**On locating a prescribed work function among films with (11-20) faces that contain carbon**

It is asked which of 10 films with (11-20) faces that contain carbon has a work function of 3.969 eV, within 0.040 eV. The work function is calculated with PBEsol in GPAW for one candidate at a time.

Values of the mean nearest-neighbour distance are available from earlier calculations for all candidates and are summarised in the following table.

| candidate | crystal structure | film | mean nearest-neighbour distance (Å) |
|---|---|---|---|
| Nb2CN(11-20) | P3m1 | 9.8 Å | 2.005 |
| Ge3C(11-20) | P-6m2 | 3.6 Å | 2.055 |
| MoSi3C4(11-20) | P3m1 | 7.7 Å | 1.856 |
| MoSiC2(11-20) | R3m | 7.7 Å | 1.885 |
| Ta2AlC(11-20) | R-3m | 9.2 Å | 2.298 |
| TiNbC2(11-20) | R-3m | 9.3 Å | 2.118 |
| TiMoC2(11-20) | R-3m | 7.6 Å | 2.076 |
| TaVC(11-20) | P3m1 | 4.5 Å | 2.012 |
| TaNbC2(11-20) | P-6m2 | 7.4 Å | 2.070 |
| Ba2Li2CS(11-20) | P-6m2 | 4.1 Å | 2.429 |

Earlier results for films with (11-20) faces that contain carbon show that those with a larger mean nearest-neighbour distance mostly have a smaller work function. This is used to guide the choice of candidates. The first candidate is MoSiC2(11-20), for which a work function of 4.682 eV is obtained. This result is too high, so a crystal with a larger mean nearest-neighbour distance is taken next: Ge3C(11-20), with a mean nearest-neighbour distance of 2.055 Å. It gives 4.734 eV. For Ge3C(11-20), the result departs from the target instead of approaching it. The mean nearest-neighbour distance therefore cannot be the sole guide, and the search goes on. Since the value exceeds the target, a candidate with a larger mean nearest-neighbour distance is chosen, namely Ta2AlC(11-20) (2.298 Å). The calculation yields 3.868 eV. A crystal with a smaller mean nearest-neighbour distance is needed because the last value is too low. The choice falls on TiNbC2(11-20) (mean nearest-neighbour distance 2.118 Å), which gives 3.945 eV. With this, the crystal that was sought has been found.